# The formation energy across crystals of space group Pmma that contain molybdenum and how to hit a target

This section looks for a crystal among 12 crystals of space group Pmma that contain molybdenum whose formation energy is −0.380 eV/atom, give or take 0.060 eV/atom. Candidates are calculated one by one with PBEsol in VASP.

The table below summarizes what earlier calculations give for the volume per atom of each candidate.

```
candidate  volume per atom (Å³)
AgMo                     15.792
IrMo                     14.538
VMoN2                     9.143
NbMoN2                   10.187
Ti2TaVMo2                15.983
IrMoO5                   11.391
TiCo4Mo                  11.659
WMo3                     15.453
CoMo                     12.469
PtMo                     14.875
AlMoN2                    9.323
WMoO6                    13.942
```

Earlier work on crystals of space group Pmma that contain molybdenum suggests a helpful rule for them: where the volume per atom is larger, the formation energy is mostly higher as well. This guides the choice.

1. We begin with WMoO6, whose formation energy comes out as −2.067 eV/atom.
2. That is too low, so we turn to a crystal with a larger volume per atom: Ti2TaVMo2, whose volume per atom is 15.983 Å³. It gives 0.094 eV/atom.
3. A linear estimate through the two most recent results gives a volume per atom of about 15.535 Å³. Of the candidates still available, WMo3 lies nearest at 15.453 Å³, and its result is −0.004 eV/atom.
4. Since the result is above the target, the next candidate should have a smaller volume per atom. We pick IrMo (14.538 Å³), which gives −0.353 eV/atom.

This crystal fits the target of −0.380 eV/atom, which ends the search.